**The strain along [110] under uniaxial stress at which NiCu2Ag (I-4m2) reaches the wanted density**

The aim was a density of 10.106 g/cm³ for NiCu2Ag (I-4m2), within 0.006 g/cm³, by adjusting the strain along [110] under uniaxial stress. All runs were LDA calculations in SIESTA 5.4.2. I should mention that I'm limited to -2.4, -1.2, 0, +1.2 and +2.4 %, and runs at any other setting aren't possible.

The first run, at 0 %, gave 10.157 g/cm³. So far the value had come out too high. As stretching a crystal usually lowers its density, the sensible next step was +1.2 %, and that run gave 10.123 g/cm³. That step went the right way but not far enough, so I went further, to +2.4 %, which gave 10.091 g/cm³. None of the available settings gets within the tolerance. The target of 10.106 g/cm³ sits between the results for +1.2 % and +2.4 %, adjacent settings, and the better of them is +2.4 % with 10.091 g/cm³. A linear interpolation suggests the target would be reached at about +1.8 %.

I've listed every run below in the order it was carried out.

| strain (%) | density (g/cm³) |
|---|---|
| 0 | 10.157 |
| 1.2 | 10.123 |
| 2.4 | 10.091 |